The question here is at which thickness of a film with (11-20) faces the surface energy of NaBiS2 (R-3m) reaches 0.303 J/m², within 0.010 J/m². I answered it with r2SCAN calculations in VASP. Results can be computed for 4.1, 8.1, 12.2 and 16.3 Å, but not for any other setting.

A first run is made at 8.1 Å. It gives 0.417 J/m². This is too high. One result is not enough to tell which way to change the setting. I therefore tried 16.3 Å, which gives 0.488 J/m². The result got worse after the last step. So I went the other way, to 4.1 Å. There the result is 0.298 J/m². The target of 0.303 J/m² is met within the tolerance. The search took three runs.